The aim is to find the strain along [100] under uniaxial stress at which the volume per atom of NbW7 (P-4m2) reaches 16.257 Å³, within 0.010 Å³. This is determined by calculations with PBEsol in Quantum ESPRESSO 7.5. Runs are restricted to the settings -0.8, 0, +0.8 and +1.6 %.

A first calculation at 0 % gives a value of 16.112 Å³.

At this stage the result was too low. It is known that stretching a crystal usually gives it more volume. Accordingly, the search moved to +0.8 %, where the calculated value was 16.187 Å³.

The straight line through the two most recent points crosses the target at about +1.55 %. A run at +1.6 %, the nearest available setting, gives 16.263 Å³.

As this is within the tolerance of the target value, no further runs were made. The search required three runs.